Finding the pressure that gives VMoSn2Se8 (P2/m) the wanted lattice parameter b

For VMoSn2Se8 (P2/m), we search for the pressure that gives a lattice parameter b of 3.4579 Å within 0.0040 Å, calculating each setting with LDA in SIESTA. Keep in mind that calculations are available only at 0, 2, 4 and 6 GPa, so the answer has to be one of these settings.

We start at 0 GPa and obtain 3.5188 Å. So far the result is too high. Recall that pressure usually shortens the lattice parameters. Following that, we try 4 GPa next and obtain 3.4580 Å. This is within the tolerance, so the search stops here.